The band gap across crystals of three elements and the search for a target value

The question: which of 17 crystals of three elements has a band gap of 2.81 eV, within 0.10 eV? The band gap is calculated with PBE0@PBE in GPAW 26.7.0, one candidate at a time. Before these calculations, all structures had been relaxed with r2SCAN+rVV10.

Each candidate's mean atomic mass is known in advance, as follows:

```
candidate,mean atomic mass (u)
ZnGeO2 (P4mm),43
AlBN2 (Pmma),16
Mo4Te7Se (P3m1),113
W3MoO8 (P-6m2),65
Ge4TeSe3 (Pm),82
AlB2N3 (Fmm2),15
MgSnS2 (P4/nmm),52
ZnSnO2 (P4mm),54
GaBN2 (Pmm2),27
AlBN2 (Aem2),16
W3MoS8 (P-6m2),75
Hg2MoO4 (C2/c),80
GaBN2 (Pmma),27
W3MoTe8 (P-6m2),139
MgSnO2 (P4/nmm),44
MgSnSe2 (P4/nmm),75
W3MoSe8 (P-6m2),107
```

Among crystals of three elements, a higher mean atomic mass mostly goes with a smaller band gap. Earlier results show this. It guides which candidate to try next. We start with GaBN2 (Pmm2). The result is 4.45 eV. The last result is too high. So the next candidate has a higher mean atomic mass: W3MoS8, at 75 u. It gives 2.15 eV. Drawing a straight line through the last two results gives about 61 u for the mean atomic mass. Of those left, W3MoO8 (65 u) is nearest: 1.71 eV. The rule of thumb does not hold for W3MoO8. Its result moved away from the target. Clearly, the mean atomic mass is not the only factor. We are below the target. We pick a crystal with a lower mean atomic mass. That is ZnGeO2, with 43 u, and it gives 2.87 eV. This is the crystal we were looking for. Its result matches the target, 2.81 eV.